Which strain along [11-20] under uniaxial stress gives Ti2Ga (P6_3/mmc) a volume per atom of 16.348 Å³, within 0.010 Å³? Runs with PET-OMat-S in UPET 0.3.1 are used to find it. Runs are available only at -1, 0, +1 and +2 %.

At 0 %, the first run gives 16.203 Å³. So far the result is too low. Because stretching a crystal usually gives it more volume, the search moved to +1 %. That run gave 16.271 Å³. A linear estimate from the last two runs puts the target near +2.1 %. The closest setting is +2 %, which gives 16.346 Å³. The search finished after three runs. The last result is within the tolerance.